I wanted to know at which biaxial strain in the (0001) plane the minimum direct gap of Mo2Se3S (P3m1) would come to 1.76 eV, within 0.04 eV. This was worked out with HSE06@PBE calculations in GPAW. All crystals had first been relaxed with r2SCAN+D3(BJ), and these structures were then used for the calculations. Runs were possible only at the settings -3, -1.5, 0, +1.5 and +3 %, so the calculations were limited to these values.

The search began at 0 %, with a result of 1.57 eV. The value was below the target. Since one run could not show the direction, a second run was made at +3 %, which gave 1.24 eV. A linear estimate based on the last two runs gave about -1.7 %. The run at the nearest available setting, -1.5 %, gave 1.77 eV. This met the target of 1.76 eV within the tolerance, so the search was complete.

The table below gives every run that was made, in the order in which it was done.

```json
[
  {"strain (%)": 0, "minimum direct gap (eV)": 1.57},
  {"strain (%)": 3, "minimum direct gap (eV)": 1.24},
  {"strain (%)": -1.5, "minimum direct gap (eV)": 1.77}
]
```